The aim is to locate the biaxial strain in the (0001) plane for which the volume per atom of Sn4TeS7 (R3m) comes to 24.058 Å³ within 0.050 Å³, using LDA in VASP. Only -1, 0, +1 and +2 % are available as settings for the runs.

At 0 %, the first result is 23.700 Å³. At this point the result is too low. We know that stretching a crystal usually gives it more volume, so the search moves to +2 %, and that run gives 24.373 Å³. From a straight line through the last two runs, the target should be met at around +1.1 %. The closest setting is +1 %, and it gives 24.029 Å³. This is close enough to the target of 24.058 Å³, and the search ends after three runs.

To keep track of everything, I have put all the runs in one table, in the order they were done.

```
strain (%)  volume per atom (Å³)
0                         23.700
2                         24.373
1                         24.029
```